Selection of a crystal by surface energy from films with (10-10) faces

Which of 12 films with (10-10) faces has a surface energy of 2.4 J/m², within 0.1 J/m²? The surface energy is calculated with PBEsol in VASP, one candidate at a time.

Earlier calculations give the mean nearest-neighbour distance of each candidate:

```
candidate          crystal structure    film  mean nearest-neighbour distance (Å)
TaN(10-10)                 NiAs type  10.0 Å                                 2.17
AuSn(10-10)                NiAs type   7.5 Å                                 2.78
NiPd(10-10)                    P-3m1   9.2 Å                                 2.46
Y(10-10)                         hcp  15.6 Å                                 3.44
HfNb2CN2(10-10)                P-3m1  10.9 Å                                 2.10
ZrHf2CN2(10-10)                P-3m1   5.6 Å                                 2.06
FePd(10-10)                NiAs type   6.9 Å                                 2.54
ZnNiSn2(10-10)                 P-3m1   3.6 Å                                 2.51
AlCu(10-10)                     R-3m   4.0 Å                                 2.47
SnPb2Te2Se(10-10)              P-3m1   7.7 Å                                 2.93
Cs2ScCoBr6(10-10)              P-3m1  13.1 Å                                 2.81
CoCu(10-10)                    P-3m1   6.5 Å                                 2.41
```

Earlier results for films with (10-10) faces show that those with a larger mean nearest-neighbour distance mostly have a lower surface energy. This guides the choice of candidates. The first candidate is Y(10-10). Its surface energy comes out as 1.1 J/m². This is too low, so the next candidate has a smaller mean nearest-neighbour distance: SnPb2Te2Se(10-10), with 2.93 Å. It gives 0.4 J/m². The result for SnPb2Te2Se(10-10) runs against the expected trend. The mean nearest-neighbour distance does not fully determine the outcome. Further candidates follow. Since the value is below the target, the search moves to a smaller mean nearest-neighbour distance. ZrHf2CN2(10-10), at 2.06 Å, yields 3.1 J/m². The value is too high. The candidate CoCu(10-10) has a larger mean nearest-neighbour distance, 2.41 Å, and its result is 2.2 J/m². The result falls short of the target. Next comes TaN(10-10), whose mean nearest-neighbour distance is smaller at 2.17 Å. Result: 2.4 J/m². This crystal is the one sought, and the search stops after five runs.